For PtSeS (single layer), we look for the biaxial strain in its plane at which the band gap comes to 1.245 eV, allowing 0.009 eV either way. We use PBE in GPAW for each calculation. We can only run the calculations at the following settings: 0, +1, +2 and +3 %. Values in between are not available.

For a start, we try 0 %, which gives 1.415 eV. Here is what we know so far: the first run used the end of the range, and its value is too high. The remaining settings all lie on one side of it. Trying +2 % next, we get 1.309 eV.

The linear estimate from the last two runs is about +3.2 %. The closest setting we can use is +3 %, which gives 1.243 eV. This falls within the tolerance, so the search is finished.